A crystal with a prescribed mean nearest-neighbour distance from among crystals that contain gallium

Which of 12 crystals that contain gallium reaches a mean nearest-neighbour distance of 2.40 Å, within 0.03 Å? To answer this, I computed the mean nearest-neighbour distance of one candidate at a time with PBE in VASP 6.6.1. The candidates and their known mean atomic masses are shown in the table below.

\begin{tabular}{lrr}
\hline
candidate & structure & mean atomic mass (u) \\
\hline
Al2Ga3As3P2 & Imm2 & 55.0 \\
GaIn3Bi2As2 & R3m & 122.7 \\
AlGa7As5P3 & Cm & 61.4 \\
GaIn5SbAs4P & Pm & 91.4 \\
Al3GaIn4Se12 & R3 & 77.9 \\
CsGaS2 & C2/c & 66.7 \\
MnGaPt2 & Heusler & 128.7 \\
GaBP2 & P-4m2 & 35.6 \\
ScAl4Ga3N8 & R-3m & 29.6 \\
GaAl3As4 & Pm & 56.3 \\
Cs2GaAuI6 & P4/mmm & 129.4 \\
GaSb3Te5Se & Pm & 115.2 \\
\hline
\end{tabular}

Among crystals that contain gallium, a higher mean atomic mass has in earlier calculations mostly gone together with a larger mean nearest-neighbour distance, and I relied on this to choose the next candidate.

The search opened with GaIn5SbAs4P, which yielded 2.62 Å. The value exceeds the target. I therefore chose a candidate with a lower mean atomic mass, namely CsGaS2 (66.7 u), and obtained 2.66 Å. With CsGaS2, the value went the wrong way, despite the rule of thumb. I conclude that the mean atomic mass is not all that counts, and I continued with the remaining candidates. Since the result is above the target, the next candidate was GaBP2, with a lower mean atomic mass of 35.6 u. This gave 2.12 Å. A straight line through the last two results puts the target at a mean atomic mass of about 51.7 u. Of the remaining candidates, Al2Ga3As3P2 comes closest, at 55.0 u, and it gave 2.42 Å. This matches the target of 2.40 Å within the tolerance, so the search ended here after four runs.